### Reaching a wanted volume per atom in CaSb2O6 (P-31m) by adjusting the biaxial strain in the (0001) plane

Using PBEsol in Quantum ESPRESSO, we search for the biaxial strain in the (0001) plane at which the volume per atom of CaSb2O6 (P-31m) equals 13.08 Å³ to within 0.03 Å³. Here the choice is limited: a run can be performed at -4.5, -3, -1.5 and 0 %, and at no other setting.

Starting at -4.5 %, we obtain 12.87 Å³. So far the result is too low. Physics tells us that stretching a crystal usually gives it more volume, and following that hint we move to -3 %, where the value comes out at 13.06 Å³. This meets the target of 13.08 Å³ within the tolerance, which brings the search to an end.